# Which of the crystals that contain oxygen reaches a given band gap

Using rSCAN in GPAW, we work through 10 crystals that contain oxygen, one at a time, in search of a band gap of 5.1 eV within 0.2 eV. Before these calculations, the crystal structures are relaxed with PBE.

The table below lists the known mean atomic mass of every candidate.

```
candidate          mean atomic mass (u)
ZnCdO2 (P4/mmm)                      52
BaTiO3 (P4mm)                        47
BaTiO3 (R3m)                         47
SiO2 (P6_222)                        20
ScAl2GaO6 (R3)                       26
Tl3SbO3 (R3m)                       112
LuGaO3 (P6_3/mmc)                    59
SiGe2SnO8 (C2)                       35
Li8ZrO6 (R-3)                        16
Lu2SO2 (P-3m1)                       83
```

The choice follows a trend from earlier results for crystals that contain oxygen: where the mean atomic mass is higher, the band gap is mostly smaller. Our first calculation, for BaTiO3 (P4mm), gives a band gap of 2.2 eV. To bring the result up, we take a crystal with a lower mean atomic mass, namely Li8ZrO6 at 16 u. Its result is 5.4 eV. A straight line through the last two results puts the target at a mean atomic mass of about 19 u. Of the remaining candidates, SiO2 comes closest, with 20 u, and gives 6.2 eV. With SiO2, the search moves away from the target instead of toward it, so the mean atomic mass is not the only factor. Since the result is too high, the next candidate has a higher mean atomic mass. We choose SiGe2SnO8 (35 u) and obtain 3.4 eV. From a linear estimate through the last two results, the target lies at a mean atomic mass of about 26 u. The closest remaining crystal, ScAl2GaO6 (26 u), gives 5.1 eV. This crystal meets the target of 5.1 eV, and the search stops.